**Screening crystals of space group Pm by effective electron mass**

Question: which of 9 crystals of space group Pm has an effective electron mass of 0.10 mₑ, within 0.02 mₑ? We calculate the effective electron mass with r2SCAN+D3(BJ) in the unnamed plane-wave code, one candidate at a time.

Here is the minimum direct gap of each candidate, known from earlier calculations:

\begin{tabular}{lr}
\hline
candidate & minimum direct gap (eV) \\
\hline
As3PS6 & 0.8 \\
Au2C2SN2O & 2.2 \\
GaIn3Se3S & 1.0 \\
Y3AlN4 & 2.2 \\
Bi2Sb2Te5Se & 0.4 \\
GeSnSe2S2 & 0.7 \\
AlIn3N4 & 0.8 \\
Sc3AlN4 & 2.0 \\
Y2Bi2Te3S3 & 0.9 \\
\hline
\end{tabular}

Earlier results on crystals of space group Pm link the two properties. Where the minimum direct gap is larger, the effective electron mass is mostly larger as well, and this guides which candidate to try. We start with Y3AlN4, which gives 0.36 mₑ. Since that is too high, we pick a crystal with a smaller minimum direct gap, namely GaIn3Se3S at 1.0 eV. It gives 0.14 mₑ. The result is above the target, so we move to a smaller minimum direct gap. Y2Bi2Te3S3 has 0.9 eV and gives 0.42 mₑ. The rule of thumb fails for Y2Bi2Te3S3: its result moves away from the target. The minimum direct gap is not the whole story, and we keep going. Since that is too high, we pick a crystal with a smaller minimum direct gap, namely Bi2Sb2Te5Se at 0.4 eV. It gives 0.11 mₑ. This is the crystal that was sought, with a value matching 0.10 mₑ.